To establish the pressure at which the minimum direct gap of SnC (zinc blende) equaled 0.80 eV to within 0.02 eV, a series of PBE calculations was run in VASP. Only the settings 0, 4, 8 and 12 GPa were available for the calculations.

A first calculation was performed at 8 GPa and yielded 0.94 eV. The first value was too high. To find the direction of change, a run at 12 GPa was added, yielding 1.07 eV.

A linear estimate based on the last two runs gave about 3.7 GPa, and the next calculation was made at the nearest setting, 4 GPa. It gave 0.79 eV. This met the target of 0.80 eV within the tolerance, completing the search after three runs.